A survey of films with (001) faces in pursuit of a target ionisation energy

Among 11 films with (001) faces, the search is for a crystal with an ionisation energy of 6.966 eV, allowing 0.100 eV. Each candidate's ionisation energy is computed in turn with WC in GPAW 26.7.0. The crystal structures used here had previously been relaxed with r2SCAN. Each candidate's band gap is known from earlier work of this kind and is shown in the following table.

```
candidate	crystal structure	film	band gap (eV)
BeO(001)	P4_2/mnm	13.4 Å	5.6
YAsO4(001)	I4_1/a	11.1 Å	3.9
Li4HN(001)	I4_1/a	4.9 Å	1.2
InAs(001)	Pa-3	11.1 Å	0.4
MgGeO3(001)	Pnma	5.0 Å	2.3
GeO2(001)	P4_12_12	18.0 Å	2.2
TiO2(001)	Pnma	4.5 Å	2.1
ZrTiO4(001)	P2_1	15.3 Å	2.5
PbSe(001)	rock salt	9.2 Å	0.8
PbS(001)	rock salt	11.9 Å	1.4
CsReO4(001)	I4_1/amd	14.7 Å	4.2
```

Earlier results for films with (001) faces show that those with a larger band gap mostly also have a higher ionisation energy, and this guides the choice among the candidates.

The first calculation, for ZrTiO4(001), yields 3.947 eV. With the value below the target, BeO(001) is chosen for its larger band gap of 5.6 eV. Its result is 6.992 eV. This is the crystal the search was meant to find, and it took two runs to reach it.